## Band gap of AgGaS2 (I-42d) and the thickness of a film with (110) faces required for a given value

Calculations with revPBE in GPAW 26.7.0 are carried out at several values of the thickness of a film with (110) faces until the band gap of AgGaS2 (I-42d) lies within 0.020 eV of 1.849 eV. All structures used here had first been relaxed with PBEsol. Calculations are available at the following settings only: 4, 6, 8 and 10 Å.

Starting at 4 Å, one obtains 2.585 eV.

At the extreme setting used first, the value was too high. This leaves only the settings on one side to be tried. The run at 6 Å gives 1.897 eV.

The change was in the right direction but too small, and 8 Å, further along, is tried next, giving 1.843 eV.

That result lies within the tolerance, and the search is complete.